# Tuning the mean nearest-neighbour distance of LuYAl2O6 (R32) by biaxial strain in the (0001) plane

This search looks for the biaxial strain in the (0001) plane giving LuYAl2O6 (R32) a mean nearest-neighbour distance of 1.9576 Å, with a tolerance of 0.0020 Å. Each run is a PET-MAD-S 1.6+D3(BJ) calculation in UPET. The set-up allows -2, -1, 0, +1 and +2 % only, so any answer has to come from one of these.

We begin at +2 %, which gives 1.9692 Å. Because stretching a crystal usually moves its atoms apart, and the current value is too high, 0 % is the setting to try next. It gives 1.9442 Å. On a straight line through the last two results, the target would lie at about +1.1 %. The nearest setting to hand is +1 %. It gives 1.9565 Å. This meets the target of 1.9576 Å to within the tolerance, and the search ends.

All runs so far, in the order they were made:

| strain (%) | mean nearest-neighbour distance (Å) |
|---|---|
| 2 | 1.9692 |
| 0 | 1.9442 |
| 1 | 1.9565 |